### Which biaxial strain in the (001) plane gives CdF2 (fluorite) the wanted band gap

This entry looks for the biaxial strain in the (001) plane at which CdF2 (fluorite) has a band gap of 5.41 eV, within 0.01 eV. The runs use G0W0@PBE in VASP. All calculations start from structures that had been relaxed with PBEsol. Only 0, +0.75, +1.5 and +2.25 % can be used as settings.

Starting at 0 % gives a value of 5.47 eV. The first run sat at the edge of the available settings. It came out too high. Settings on only one side are left to try. The run with +1.5 % gives 5.34 eV.

By a straight line through the last two results, the target lies at about +0.69 %. +0.75 % is the nearest setting that can be used. It gives 5.41 eV. This is within the tolerance of the target. The search ends.